## Screening crystals of three elements by their minimum direct gap

We want a crystal with a minimum direct gap of 4.0 eV, give or take 0.1 eV, from a set of 9 crystals of three elements. Each candidate gets its own HSE06@PBE calculation in GPAW 26.7.0. The structures come from an earlier relaxation with PBE+D3(BJ).

The mean atomic mass of each candidate is known in advance and listed here.

```
candidate  structure  mean atomic mass (u)
W3MoSe8        P-6m2                   107
AlPS4          P-42c                    31
Ga8Se7S           Cm                    71
SbAsI6            R3                   120
Ga2SeS          C2/m                    63
Bi2IBr            Cm                   156
ZnSn3O4         Amm2                    61
In2Cd2O5       P-3m1                    59
MoSeS           C2/m                    69
```

For crystals of three elements, the mean atomic mass and the minimum direct gap have mostly moved in opposite directions in earlier results. So we pick candidates with that in mind.

1. We start with SbAsI6 and get 2.5 eV.
2. Since the result is too low, we turn to In2Cd2O5, which has a lower mean atomic mass (59 u). It gives 1.7 eV.
3. Against the rule of thumb, In2Cd2O5 ends up further from the target. The mean atomic mass is not the only thing that matters here. Since the result is too low, we turn to AlPS4, which has a lower mean atomic mass (31 u). It gives 3.9 eV.

This crystal meets the target, and we stop.